This search asks which of 11 crystals that contain cobalt reaches a formation energy of -0.683 eV/atom, within 0.100 eV/atom. The formation energy is computed for a single candidate at each step, with LDA in VASP 6.6.1. For every candidate, the mean atomic mass is already known and listed here.

| candidate | mean atomic mass (u) |
|---|---|
| Mn2Fe4CoNi (R3m) | 56.36 |
| CoNiSi2 (Pmn2_1) | 43.45 |
| CoNi3Si8 (C2/m) | 38.31 |
| TaCo6Ge6 (P6/mmm) | 74.64 |
| CoB (Pnma) | 34.87 |
| CoSn (P6/mmm) | 88.82 |
| Fe3CoB2 (Fmm2) | 41.35 |
| CaCeCoO4 (Aem2) | 43.30 |
| Fe4Co3Pd (Im-3m) | 63.32 |
| Co2CuS4 (spinel) | 44.24 |
| YCoO3 (R-3c) | 39.17 |

We let earlier results for crystals that contain cobalt guide the choice. In those, the ones with a higher mean atomic mass mostly have a higher formation energy. The search begins with TaCo6Ge6, which gives -0.335 eV/atom. Since the result is above the target, we pick a crystal with a lower mean atomic mass, namely Fe4Co3Pd (63.32 u). It gives 0.145 eV/atom. The rule of thumb does not hold for Fe4Co3Pd, whose result moved away from the target. Other factors besides the mean atomic mass matter, so we carry on. Since the result is above the target, we pick a crystal with a lower mean atomic mass, namely Co2CuS4 (44.24 u). It gives -0.655 eV/atom. With this result within the tolerance, we have found our crystal after three runs in total.